We want to find the pressure at which the change in volume per atom of HfSn3SeS7 (P3m1) comes to −7.378 %, to within 0.300 %, using SevenNet-0+D3(BJ) calculations in SevenNet 0.13.0. The setup allows runs at 1.5, 3, 4.5 and 6 GPa only, and nothing in between.

Our first calculation was done at 4.5 GPa. It gives −9.405 %. That is too low, and one run does not tell us which way to go, so we made a second run at 6 GPa. It gives −11.006 %.

A linear estimate from the two most recent runs gives about 2.6 GPa. The nearest available setting is 3 GPa, which yields −7.349 %. That result falls inside the tolerance, and the search ends after three runs.

The following table gives every run from this report, listed in the order in which it was done.

```
pressure (GPa)	change in volume (%)
4.5	-9.405
6	-11.006
3	-7.349
```